Which of the crystals of space group C2 has the wanted band gap

We look for a crystal among 12 crystals of space group C2 with a band gap of 3.28 eV. A result within 0.20 eV counts. Each candidate is calculated on its own with HSE06 in VASP. The crystal structures were relaxed with PBEsol before these calculations. The table below gives the known mean atomic mass of every candidate.

| candidate | mean atomic mass (u) |
|---|---|
| In2Cu2Te3S | 96.45 |
| Zn2Cd2Te3Se | 102.17 |
| Sr3Cu2PbO6 | 57.76 |
| ZrHfSn2Se8 | 94.91 |
| Zn2Cu4SiGeS8 | 46.38 |
| NaAl2Ag3B2S8 | 42.42 |
| ZnCdCu4Ge2Te8 | 99.88 |
| Ga2Cu2Te3S | 85.17 |
| Al2Cu2Te3S | 74.49 |
| LuYSi2O7 | 39.28 |
| ZrSiO4 | 30.55 |
| Cd2Cu3AgGe2Te8 | 105.59 |

Earlier results for crystals of space group C2 show a trend. Those with a higher mean atomic mass mostly have a smaller band gap. I used this to choose the next candidate.

The first candidate is ZnCdCu4Ge2Te8. Its band gap comes out as 0.44 eV. Since the result is too low, we look for a lower mean atomic mass. Sr3Cu2PbO6 has 57.76 u. Its result is 0.00 eV. The result for Sr3Cu2PbO6 moved away from the target. This goes against the rule of thumb. So mean atomic mass is not all that counts. We continue the search. Since the result is too low, we look for a lower mean atomic mass. LuYSi2O7 has 39.28 u. Its result is 6.61 eV. From the last two results, a straight line suggests a mean atomic mass near 48.59 u. We take Zn2Cu4SiGeS8, whose mean atomic mass is 46.38 u. The result is 2.15 eV. A linear estimate from the last two results gives a mean atomic mass of about 44.58 u. NaAl2Ag3B2S8 is the closest of the remaining candidates, with 42.42 u. It gives 3.35 eV. This is within the tolerance. So this crystal is the one, found after five runs.